Looking through films that contain tin for the right ionisation energy

Among 15 films that contain tin, we are looking for an ionisation energy of 8.58 eV, within 0.20 eV, calculating one candidate after another with HSE06@PBE in GPAW. All geometries come from an earlier relaxation with PBEsol. Here is the band gap of every candidate, as found in earlier calculations.

```
candidate         crystal structure              film  band gap (eV)
HfSnS4(110)                    Imma            10.3 Å           1.98
Si2Sn(010)                     Imm2  18.4 Å, H-capped           1.03
Sn3N4(0001)                  P6_3/m             6.9 Å           0.80
ZrPdSn(110)            half-Heusler             4.5 Å           0.72
SnPb3Te2Se2(100)               C2/m            21.6 Å           0.49
SiSn(110)               zinc blende  10.6 Å, H-capped           1.61
SnSiO4(010)                  P2_1/c             9.1 Å           3.73
Si3GeSn2(010)                  Imm2   8.3 Å, H-capped           1.32
GeSnO4(001)                  P2_1/c             7.4 Å           2.30
Sn2TeSe(11-20)                 R-3m             8.7 Å           0.90
Ba2SnO4(001)                 I4/mmm            19.9 Å           3.99
SnPbTeSe(11-20)                 R3m             6.6 Å           0.69
Mg2SnO4(010)                   Pbam            14.7 Å           4.68
Si5Sn(100)                    I-4m2   5.9 Å, H-capped           1.73
GeSnTe2(010)                     Cm             4.3 Å           1.00
```

For films that contain tin, past results suggest that a higher ionisation energy usually comes with a larger band gap. We pick candidates with that in mind. The search opens with SnSiO4(010). Its ionisation energy is 9.19 eV. Too high. Going to a smaller band gap, we tried HfSnS4(110) (1.98 eV) and got 6.83 eV. That is too low, so we moved to a crystal with a larger band gap: GeSnO4(001), at 2.30 eV. It gives 8.66 eV. This is the one we were looking for, found after three runs.